Tuning the bulk modulus of Ni4W (I4/m) by share of Ni replaced by Pt

Goal: find the share of Ni replaced by Pt at which the bulk modulus of Ni4W (I4/m) reaches 255 GPa, within 1 GPa. Calculated with PET-OMat-S in UPET. Settings are limited to 25, 50, 75 and 100 %. Other values cannot be run.

First run at 25 %: 235 GPa.

The first run used the setting at one end of the range. Its value was too low. Only settings on one side are left, so 75 % is next. It gives 255 GPa. This is within the tolerance of the target. The search ends.